The question is simple to state: what biaxial strain in the (111) plane gives KNbH3 (cubic perovskite) an in-plane stress of −2.875 GPa, to within 0.300 GPa? Calculations with PBEsol in GPAW provide the answer. For this question, I am limited to -2, -1, +1 and +2 %.

At +1 % the calculation gives 1.404 GPa.

My result is too high at this point. Since more stretching needs more tensile stress, the next setting should be −2 %. It gives −3.060 GPa. This is within the tolerance, so the search ends here.